We have 12 crystals that contain arsenic and want one with a band gap of 1.09 eV, give or take 0.04 eV. Each candidate gets its own PBEsol0 calculation in PySCF 2.15.1. Before these calculations, r2SCAN relaxes the crystal structures.

The following table gives the known mean atomic mass of each candidate.

```
candidate           mean atomic mass (u)
B4SbAsP2 (Pmm2)                       38
In4As3P (P-43m)                       89
Al3Sb2As (P3m1)                       67
AlIn2SbAs2 (Imm2)                     88
AlIn2SbAs2 (I-4m2)                    88
Ga4SbAs3 (P-43m)                      78
Al2InAs3 (P3m1)                       66
AlIn3As2P2 (C2)                       73
Al4SbAs3 (P-43m)                      57
AlIn3Sb2As2 (C2)                      96
In2AsP (P-4m2)                        84
AlInAs2 (P3m1)                        73
```

The search draws on a trend in earlier results for crystals that contain arsenic. Those with a higher mean atomic mass mostly show a smaller band gap. The search starts with Al3Sb2As. Its band gap is 1.65 eV. That is too high, so we pick a crystal with a higher mean atomic mass: AlIn2SbAs2 (Imm2), with 88 u. It gives 1.10 eV. The result meets the target of 1.09 eV, so this crystal is the answer.